Target: a density of states near the Fermi level of 0.726 states/eV per atom, within 0.040 states/eV per atom. Candidates: 14 crystals of space group I4/mmm. Each is calculated in turn with vdW-DF-C09, using SIESTA. The geometries come from a prior relaxation with PBEsol.

The table lists the known mean atomic mass of each candidate.

```json
[
  {"candidate": "Fe4Co", "mean atomic mass (u)": 56},
  {"candidate": "HfTi2CN2", "mean atomic mass (u)": 52},
  {"candidate": "Ti2VCN2", "mean atomic mass (u)": 31},
  {"candidate": "SrNi2Ge2", "mean atomic mass (u)": 70},
  {"candidate": "Ni3Ag4", "mean atomic mass (u)": 87},
  {"candidate": "Ni2Cu2Ru", "mean atomic mass (u)": 69},
  {"candidate": "Ni3Cu4", "mean atomic mass (u)": 61},
  {"candidate": "MnNi2Cu2", "mean atomic mass (u)": 60},
  {"candidate": "Ni2Cu2Ir", "mean atomic mass (u)": 87},
  {"candidate": "Ni3Ru4", "mean atomic mass (u)": 83},
  {"candidate": "CoNi2Cu2", "mean atomic mass (u)": 61},
  {"candidate": "MnFe4", "mean atomic mass (u)": 56},
  {"candidate": "Ti2NbCN2", "mean atomic mass (u)": 38},
  {"candidate": "Ni2Cu2Rh", "mean atomic mass (u)": 69}
]
```

Earlier results for crystals of space group I4/mmm show that those with a higher mean atomic mass mostly have a higher density of states near the Fermi level. This guides the choice. First candidate: MnNi2Cu2, with 1.219 states/eV per atom. Too high, so next a crystal with a lower mean atomic mass: Ti2NbCN2, at 38 u. It gives 0.341 states/eV per atom. Drawing a straight line through the last two results gives a mean atomic mass of about 48 u. The closest remaining crystal is HfTi2CN2, at 52 u, with 0.364 states/eV per atom. Since the value is too low, the next candidate has a higher mean atomic mass: Fe4Co, with 56 u. Result: 0.722 states/eV per atom. This crystal meets the target 0.726 states/eV per atom, and the search ends.